This memo records a search among 11 crystals that contain barium for a bulk modulus of 55.5 GPa within 6.0 GPa, calculating one candidate at a time with r2SCAN in the unnamed code.

Candidate formation energies from earlier calculations are tabulated below.

| candidate | structure | formation energy (eV/atom) |
|---|---|---|
| BaGa2 | P4/nmm | −0.52 |
| Ba2AgSbO6 | I4/m | −1.90 |
| BaHfZn2 | P4/mmm | −0.07 |
| Ba2TaAlO6 | Fm-3m | −3.30 |
| BaZrSe3 | Pnma | −1.95 |
| BaCaNb2O6 | P4/mmm | −3.05 |
| Ba3P | P6_3/mcm | −0.72 |
| BaSrCa2Sb2O | Imm2 | −1.83 |
| BaLaZr2O6 | Fm-3m | −3.46 |
| BaZrS3 | Pnma | −2.17 |
| BaZrTe3 | Pnma | −1.48 |

Within crystals that contain barium, earlier results link a higher formation energy to a lower bulk modulus in most cases. The selection relies on this.

The search starts with BaZrSe3, which gives 46.3 GPa. To raise the value, a crystal with a lower formation energy is taken: BaZrS3, at −2.17 eV/atom. Its result is 53.6 GPa. This crystal satisfies the requirement, so no further candidates are checked. Total: two runs.